**Finding the share of Co replaced by Ni at which Al2Co (antifluorite) reaches a chosen volume per atom**

Calculations with HSE06 in the unnamed code are used to find out which share of Co replaced by Ni brings the volume per atom of Al2Co (antifluorite) to 14.682 Å³, to within 0.020 Å³. Calculations can only be carried out at the following settings: 0, 25, 50, 75 and 100 %.

The value at 50 %, the first setting tried, is 14.769 Å³. The result lies above the target, but with only one run it is not clear which way to move. A second run at 0 % gives 14.561 Å³.

From the last two runs, a straight line would reach the target near 29 %. Since the nearest available setting is 25 %, the next run uses it and gives 14.678 Å³. Since this lies within the tolerance, no further runs are needed.